### Screening crystals that contain titanium by their formation energy

Here we search 11 crystals that contain titanium for one whose formation energy comes to -2.4225 eV/atom within 0.1000 eV/atom. Calculations with PBE in SIESTA are run for one candidate at a time.

We begin with what earlier calculations tell us: the volume per atom of every candidate, shown in the table below.

```
candidate           volume per atom (Å³)
TiTaSi2 (R-3m)                      16.8
Zr2TiN3 (P-3m1)                     11.4
TiO (rock salt)                      9.9
Ti2TaVSi4 (Pmm2)                    14.7
ZrTi3N4 (Pm-3m)                     10.4
Ti2TaPdSi4 (Pmmm)                   15.0
Sr2TiTaO6 (P4/mmm)                  12.9
MgTiCdSnO6 (R3)                     12.2
Sr2ZrTiO6 (Amm2)                    13.4
TiO2 (P2_1/c)                       10.0
TiTaAlRh (P4mm)                     16.1
```

Earlier results for crystals that contain titanium show that those with a larger volume per atom mostly have a higher formation energy. We used this to guide our choice of candidates.

1. The calculation for Ti2TaPdSi4, the first candidate, gives -0.3856 eV/atom.
2. The result is above the target. Following the rule of thumb, we turn to a smaller volume per atom and try ZrTi3N4 (10.4 Å³), which gives -1.8982 eV/atom.
3. That is too high. The next candidate should have a smaller volume per atom, so we choose TiO, with 9.9 Å³, and obtain -2.3554 eV/atom.

This crystal fulfils the target of -2.4225 eV/atom. It is the one we were looking for, found after three runs.